# Searching crystals that contain oxygen for a given minimum direct gap

The aim is to find, among 14 crystals that contain oxygen, a crystal whose minimum direct gap is 3.433 eV to within 0.200 eV. Candidates were calculated one after another using HSE06 in VASP. Earlier calculations provide the formation energy for every candidate, as given in the following table.

| candidate | structure | formation energy (eV/atom) |
|---|---|---|
| La2AlInO6 | R-3 | -3.03 |
| Ca2PbO4 | I4/mmm | -1.94 |
| La2O3 | P-3m1 | -3.59 |
| LaLuO3 | Pnma | -3.66 |
| ScAlO3 | R-3c | -3.37 |
| TiSiO4 | I-4m2 | -2.95 |
| AlWO4 | C2/m | -2.54 |
| Ca3SnO | Pm-3m | -1.68 |
| ZrSiO4 | F-43m | -3.19 |
| Sr6GeO8 | Fm-3m | -2.58 |
| BaSrGe2O6 | Fm-3m | -2.24 |
| La2MgSiO6 | R-3 | -3.33 |
| LaCuO2 | P6_3/mmc | -2.49 |
| LiNbO3 | R3c | -2.72 |

Among crystals that contain oxygen, a higher formation energy has in earlier results mostly gone together with a smaller minimum direct gap, and the search makes use of this. The value obtained for LaCuO2, the starting candidate, is 4.020 eV. As the result exceeds the target, the search moves to a higher formation energy. The next candidate, Ca2PbO4 (-1.94 eV/atom), yields 3.388 eV. This crystal meets the target within the tolerance and is the one sought.